Calculations with MACE-MPA-0 in MACE are used to find out at which thickness of a film with (001) faces the mean nearest-neighbour distance of SiO2 (P4_12_12) equals 1.606 Å, within 0.001 Å. Only the following settings are available for runs: 7.1, 8.8, 10.6 and 12.4 Å.

Starting at 8.8 Å, we find 1.598 Å. Too low, but a single point says nothing about the slope. We therefore run at 12.4 Å, which gives 1.605 Å. The value falls within the tolerance, so no further runs are needed. In all, the search took two runs.